I looked for the strain along [0001] under uniaxial stress at which TiWCN (P3m1) has a mean nearest-neighbour distance of 2.1520 Å, allowing 0.0008 Å either way, and used PBEsol in Quantum ESPRESSO 7.5 for every run. The settings are limited to -3, -2, -1 and 0 %, so any run has to use one of them.

I started at 0 %, which gave 2.1576 Å.

At this point the result was too high. It is known that stretching a crystal usually moves its atoms apart, and that told me which side to search on. The next setting was -2 %, with a result of 2.1462 Å.

The last two runs put the target at about -1.0 % on a straight line. At -1 %, the nearest available setting, I got 2.1517 Å.

Since this lies within the tolerance, no further runs were needed. The search took three runs in total.

For reference, here are all of these runs in the order they were carried out.

```
strain (%)  mean nearest-neighbour distance (Å)
0                                        2.1576
-2                                       2.1462
-1                                       2.1517
```